Screening crystals that contain oxygen by elastic constant C12

The search covers 11 crystals that contain oxygen. Target: an elastic constant C12 of 48 GPa, within 3 GPa. Each candidate is calculated in turn, with PBE+D3(BJ) in VASP 6.6.1.

Known values of the volume per atom, from earlier calculations, are as follows:

| candidate | structure | volume per atom (Å³) |
|---|---|---|
| ZnO | zinc blende | 12.127 |
| ZnSnO2 | I4mm | 16.247 |
| CdO | zinc blende | 16.732 |
| LiBiSO | P4/nmm | 16.001 |
| SnO2 | P6_3mc | 13.272 |
| AgIO4 | I-42m | 16.091 |
| YAlO3 | P3m1 | 12.041 |
| SrO | rock salt | 17.166 |
| HfO2 | CdI2 type | 13.928 |
| CuSnO2 | I4mm | 15.689 |
| BiClO | P4/nmm | 18.647 |

Earlier results for crystals that contain oxygen show a trend. Those with a larger volume per atom mostly have a lower elastic constant C12. This guides the choice.

First up: HfO2, with a calculated elastic constant C12 of 83 GPa.

Too high. ZnSnO2, with a larger volume per atom of 16.247 Å³, comes next. It yields 117 GPa.

The result for ZnSnO2 moved away from the target. This goes against the rule of thumb. The volume per atom alone does not decide the outcome. To bring the value down, I chose SrO, whose volume per atom is larger at 17.166 Å³. Its result was 45 GPa.

This crystal fits the requirement. No further candidates are needed.